Finding the biaxial strain in the (001) plane that gives SnO2 (rutile) the wanted minimum direct gap

At which biaxial strain in the (001) plane does the minimum direct gap of SnO2 (rutile) reach 2.299 eV, within 0.007 eV? To answer this, we ran HSE06@PBE calculations in GPAW. The structures used here come from an earlier relaxation with PBE. The available runs cover 0, +0.5, +1 and +1.5 %, and nothing in between or beyond.

We start at 0 %, which gives 2.344 eV.

An extreme setting was tried first. The value there is too high. Only one direction is left open. Setting +0.5 % is run next. It yields 2.296 eV.

That counts as a match for the target, and the search ends here after two runs.